At which share of P replaced by As does the lattice parameter a of LiMgP (half-Heusler) come to 6.0397 Å, within 0.0100 Å? We run MACE-MPA-0 calculations in MACE to find out. We restrict the search to 0, 25, 50, 75 and 100 %, since the setup allows runs at these settings only.

We begin with a run at 100 %, which gives 6.2209 Å. At the outermost setting the first run gives a value that is too high. The remaining candidates all lie on one side, and the next run, with 50 %, gives 6.1054 Å. A straight line through the last two runs reaches the target at about 22 %. The nearest available setting is 25 %, and it gives 6.0465 Å. This lies within the tolerance, and the search closes after three runs.